**Which thickness of a hydrogen-capped film with (100) faces brings Si3Sn (P2/m) to the desired ionisation energy**

I looked for the thickness of a hydrogen-capped film with (100) faces at which Si3Sn (P2/m) has an ionisation energy of 4.353 eV, allowing 0.020 eV either way, using LDA in CP2K 2026.2. The structures were not relaxed in these calculations but had been relaxed with r2SCAN before. Only the settings 5.7, 11.4, 17.1 and 22.8 Å can be run, and no values in between.

The first run, at 11.4 Å, gave 4.526 eV.

Since the value was too high and the direction was not yet known, I made a second run at 17.1 Å, obtaining 4.407 eV.

The value moved toward the target without reaching it. Continuing in the same direction, the run at 22.8 Å gave 4.358 eV.

As this is within the tolerance, no further runs were needed. The search took three runs in total.